We search 13 crystals that contain germanium for a minimum direct gap of 1.16 eV, allowing 0.09 eV. One candidate at a time is calculated with PBE in VASP.

Earlier calculations give the mean nearest-neighbour distance of each candidate:

| candidate | structure | mean nearest-neighbour distance (Å) |
|---|---|---|
| Zr3Ge3N8 | Imm2 | 1.983 |
| Hf3GeO8 | Pmm2 | 1.959 |
| HfTiGe2O8 | I-4m2 | 1.813 |
| Mg2SiGeO6 | Cc | 1.757 |
| Cs2TiGe3O9 | P6_3/m | 1.959 |
| Li2Be2GeS | P4mm | 2.392 |
| Mg2GeSe3 | P-3m1 | 2.776 |
| Zr2SiGeO8 | Cmm2 | 1.890 |
| GeSnTeSe | Cm | 2.809 |
| Hf2GeO6 | P-3m1 | 2.126 |
| Zn2GeP2I2 | C2 | 2.444 |
| K2Na2GeSe4 | Fddd | 2.712 |
| In2GeSnO7 | Cm | 1.909 |

Among crystals that contain germanium, a larger mean nearest-neighbour distance mostly goes with a smaller minimum direct gap, as earlier results show. The search uses this to pick candidates.

First comes Mg2SiGeO6, whose minimum direct gap is 3.60 eV. This is too high, so the next candidate has a larger mean nearest-neighbour distance: K2Na2GeSe4, at 2.712 Å. It gives 1.46 eV. The value exceeds the target. A crystal with a larger mean nearest-neighbour distance is next, GeSnTeSe with 2.809 Å, and it gives 0.19 eV. From a straight line through the two latest results, the target lies at a mean nearest-neighbour distance of roughly 2.735 Å. We take Mg2GeSe3, with 2.776 Å, and obtain 1.21 eV. This crystal is the one sought, and the search ends.